This section looks for the pressure that gives Na (bcc) a Drude plasma energy of 7.382 eV, within 0.070 eV. All runs use PW91 in VASP. Calculations are available only at 0, 2, 4 and 8 GPa.

The starting point is 0 GPa. There the value is 6.021 eV. A value that is too low came from the first run. That run used a setting at the end of the range. The remaining candidates all lie on one side. 4 GPa comes next. The result is 6.897 eV. A linear estimate gives about 6.2 GPa. The run is made at 8 GPa, as close as the settings allow. The result is 7.336 eV. At 8 GPa the value of 7.336 eV lies close enough to 7.382 eV. The search stops after three runs.